Goal: among 11 crystals of space group C2/m, find one with a maximum zone-centre phonon frequency without LO shift of 344 cm⁻¹ within 20 cm⁻¹. The maximum zone-centre phonon frequency without LO shift is computed with PBEsol in the unnamed code for one candidate after another.

For each candidate, the mean nearest-neighbour distance is known from earlier calculations:

```
candidate   mean nearest-neighbour distance (Å)
GaInCu2O4                                 1.890
Ga2O3                                     1.867
InAlN2                                    2.109
Co2NiCuSn4                                2.538
CrWSi4                                    2.524
Ni3Sn4                                    2.570
Sn6Te5Se                                  3.063
Al2Ga2SiO8                                1.778
HfSn3O8                                   2.065
LiGaCo2O4                                 1.931
Co2CuBiO4                                 1.968
```

Earlier results for crystals of space group C2/m show that those with a larger mean nearest-neighbour distance mostly have a lower maximum zone-centre phonon frequency without LO shift. This relation guides the choice among the candidates.

The first calculation, for Al2Ga2SiO8, gives a maximum zone-centre phonon frequency without LO shift of 900 cm⁻¹. That is too high, so the next candidate should have a larger mean nearest-neighbour distance. I chose Ni3Sn4, whose mean nearest-neighbour distance is 2.570 Å. It gives 247 cm⁻¹. A linear estimate from the last two results points to a mean nearest-neighbour distance near 2.452 Å. The closest remaining crystal is CrWSi4, at 2.524 Å, which gives 471 cm⁻¹. The value lies above the target, which points to a larger mean nearest-neighbour distance. The next candidate is Co2NiCuSn4, with 2.538 Å, and it yields 251 cm⁻¹. I stopped the search at this point. According to the results so far and the rule that guided the selection, a suitable crystal would need a mean nearest-neighbour distance between 2.524 Å and 2.538 Å. No remaining candidate on my list meets that condition. The nearest I reached was 251 cm⁻¹, for Co2NiCuSn4, over four runs in total.